The search covers 11 films that contain cadmium, looking for an ionisation energy of 5.480 eV give or take 0.070 eV. Each candidate is calculated in turn, with PBEsol in GPAW 26.7.0.

Values of band gap for the candidates come from earlier calculations and are given below.

| candidate | crystal structure | film | band gap (eV) |
|---|---|---|---|
| CsCdBr3(10-10) | P6_3/mmc | 19.8 Å | 2.96 |
| MnCdTe2(11-20) | P-3m1 | 4.1 Å | 0.45 |
| CdZnS2(11-20) | R3m | 5.9 Å | 2.02 |
| TaVCdO6(010) | Cm | 7.4 Å | 2.38 |
| Cd2HgTe2Se(11-20) | P3m1 | 6.7 Å | 1.22 |
| SrZnCdAs2(11-20) | P3m1 | 6.5 Å | 0.39 |
| Cd3Se2S(10-10) | P-3m1 | 6.8 Å | 0.43 |
| Cd2PI(11-20) | P3m1 | 6.5 Å | 1.56 |
| Cd2TeS(11-20) | R3m | 6.5 Å | 1.52 |
| CdCN2(110) | I-42d | 13.8 Å | 2.13 |
| CdPbSeS(11-20) | R3m | 4.1 Å | 1.76 |

In earlier results for films that contain cadmium, the ionisation energy was mostly higher where the band gap was larger. This rule, limited to films that contain cadmium, informs the selection. Starting with TaVCdO6(010), the result is 6.810 eV. That is too high, so next comes a crystal with a smaller band gap: MnCdTe2(11-20), at 0.45 eV. It gives 5.107 eV. The result falls short. Choosing a larger band gap leads to Cd2HgTe2Se(11-20) (1.22 eV), which gives 5.242 eV. Since the value is too low, Cd2PI(11-20) is chosen for its larger band gap of 1.56 eV. Its result is 5.418 eV. This is the crystal in question, and the search ends.